The question to be answered is at which share of Mn replaced by Re the density of Mn3CdGe2 (P6/mmm) reaches 8.54 g/cm³, within 0.30 g/cm³. It is answered by calculations with r2SCAN+rVV10 in the unnamed code. Only a limited set of settings is available for the calculations, namely 0, 33.3, 50, 83.3 and 100 %.

First, the calculation is carried out at 100 %. The result is 12.75 g/cm³. At the first setting, which lies at one end of those available, the value is too high. It follows that the next candidate is 83.3 %. This run gives 11.75 g/cm³.

If the last two points are joined by a straight line, the target is met at roughly 30 %. At 33.3 %, the nearest setting that can be used, the result is 8.71 g/cm³. This value is accepted, as it lies within the tolerance of the target.